## Which biaxial strain in its plane gives WMoSe4 (single layer) the wanted minimum direct gap

Question: which biaxial strain in its plane brings the minimum direct gap of WMoSe4 (single layer) to 1.390 eV, within 0.020 eV? Method: PBE in VASP 6.6.1. No setting other than 0, +1, +2 and +4 % is open for a run.

Starting at 0 % gives a value of 1.464 eV. The search began at the end of the range. That first value was too high. So the remaining settings all lie on one side. Next comes +2 %, which gives 1.289 eV.

A straight line through the last two runs reaches the target at about +0.8 %. The nearest available setting is +1 %. It gives 1.378 eV. That is within the allowed distance from 1.390 eV. The search is complete.